Here the thickness of a film with (11-20) faces is varied until the mean nearest-neighbour distance of SnPbSe2 (R-3m) lies within 0.01 Å of 2.87 Å. Every run uses SevenNet-l3i5 and the program SevenNet. The settings at which a run can be made are 4.3, 8.7, 13 and 17.3 Å, and none besides.

At 8.7 Å the calculation gives 2.82 Å. Since the result is too low and its trend is not yet known, a second calculation is carried out at 17.3 Å, giving 2.87 Å. This is within the tolerance, so the search stops here.